Which of 10 crystals of space group Pmm2 reaches a formation energy of −1.563 eV/atom within 0.100 eV/atom? We answer this by calculating each candidate in turn with PBEsol in Quantum ESPRESSO 7.5. The table below lists the mean nearest-neighbour distance of every candidate from earlier calculations.

```
candidate   mean nearest-neighbour distance (Å)
TiTaGe2                                  2.7027
ZnCd3Se4                                 2.5389
TiSnSeO2                                 2.1210
ZrHfSiGe                                 2.7159
TiGeSeO2                                 2.0930
KLaZr2O6                                 2.1768
Sr2ZrSnO6                                2.1759
ZnHg2PbTe4                               2.7619
Sn5C3                                    2.2782
K2TiCoO4                                 2.0634
```

Earlier work on crystals of space group Pmm2 shows the formation energy mostly rising together with the mean nearest-neighbour distance, so candidates with a larger mean nearest-neighbour distance are expected to have a higher formation energy.

Our first calculation, on ZnCd3Se4, returns −0.575 eV/atom.

Too high. The next candidate, Sn5C3, has a smaller mean nearest-neighbour distance (2.2782 Å) and yields 0.780 eV/atom.

Sn5C3 breaks the rule of thumb, since its result moves away from the target. Other factors besides the mean nearest-neighbour distance matter, so the search continues. Since the value lies above the target, we choose a smaller mean nearest-neighbour distance and calculate K2TiCoO4 (2.0634 Å), which gives −1.793 eV/atom.

A linear estimate from the last two results suggests a mean nearest-neighbour distance of about 2.0826 Å. Among those left, TiGeSeO2 is closest with 2.0930 Å. Its result is −1.550 eV/atom.

That matches the target of −1.563 eV/atom, and the search stops after four runs.